The task is to find a crystal with a longitudinal speed of sound of 4.73 km/s, within 0.07 km/s, among 11 crystals of space group P3m1 that contain silver. Calculations run one by one with MACE-MPA-0 in MACE. Earlier calculations give the mean nearest-neighbour distance for every candidate. These values are listed here.

```
candidate	mean nearest-neighbour distance (Å)
AlCuAg2	2.6402
Co3CuAg2	2.5659
Mg2ZnCdAgAu	2.7880
ScAgSO	2.2482
CoCuAgIr	2.5848
CuAgPtIr	2.7106
Co3Ag2Ru	2.5403
In2Co3Cu3Ag3Pd	2.5908
Al3CoAg2	2.6007
Al3CoAg	2.4815
TlAgSe2	2.6531
```

Known trend for crystals of space group P3m1 that contain silver: as mean nearest-neighbour distance rises, longitudinal speed of sound mostly falls. The choice of candidates follows this.

Al3CoAg is calculated first. It gives 6.24 km/s.

Too high. So the next pick has a larger mean nearest-neighbour distance. CuAgPtIr, with 2.7106 Å, gives 4.04 km/s.

By a straight line through the last two points, the target lies at a mean nearest-neighbour distance of about 2.6387 Å. The next pick is AlCuAg2 (2.6402 Å), which gives 4.07 km/s.

That is too low. Next comes a crystal with a smaller mean nearest-neighbour distance: Co3CuAg2, at 2.5659 Å. It gives 4.56 km/s.

Drawing a straight line through the last two results gives a mean nearest-neighbour distance of about 2.5401 Å. Co3Ag2Ru, at 2.5403 Å, is the nearest candidate left. Its result is 4.85 km/s.

Search ended without a match. From the results so far and the search rule, the wanted crystal should have a mean nearest-neighbour distance between 2.5403 Å and 2.5659 Å. No untried candidate has a mean nearest-neighbour distance in that range. Closest result: Co3Ag2Ru, at 4.85 km/s.